For Sc3Ga2N5 (C2/m), the goal is a volume per atom of 10.236 Å³, with a tolerance of 0.020 Å³. The setting to vary is the biaxial strain in the (100) plane, and each run is a PBEsol calculation in VASP. The available runs cover -2.25, -1.5, -0.75 and 0 % and nothing in between.

The first run, at 0 %, gives 10.546 Å³. It is known that stretching a crystal usually gives it more volume. With the current value too high, the search moves to -1.5 % and obtains 10.334 Å³. Treating the change between the last two runs as linear, we expect the target near -2.19 %. The run at -2.25 %, the nearest available, gives 10.230 Å³. This lies close enough to the target to end the search.